Using GPAW with PBE+D3(BJ), 10 crystals that contain arsenic are screened one at a time for an effective electron mass of 1.1 mₑ, within 0.1 mₑ.

For each candidate, the minimum direct gap is already known from earlier calculations:

```
candidate	minimum direct gap (eV)
Mg2AsI (R3m)	0.84
AsPN2F4 (Cm)	3.80
BAs (zinc blende)	3.30
Si3Ge3As2P4 (Cm)	0.52
TaAsCl8 (P2)	2.28
As4P3Br3 (Cm)	0.39
GaAs (wurtzite)	0.39
AlBBiAs (R3m)	0.33
AsCl5 (P2_1/c)	1.43
As4P3Cl3 (Pc)	0.73
```

For crystals that contain arsenic, earlier results link a larger minimum direct gap to a larger effective electron mass in most cases. The choice of candidates follows that trend.

Run 1: As4P3Cl3, with 0.5 mₑ. With the result too low, the search moves to TaAsCl8, whose minimum direct gap is 2.28 eV, a larger value. It yields 2.0 mₑ. From the last two results, a linear estimate calls for a minimum direct gap of roughly 1.35 eV. Next is AsCl5, with 1.43 eV, returning 1.1 mₑ. Target of 1.1 mₑ met. This crystal is the one the search was after.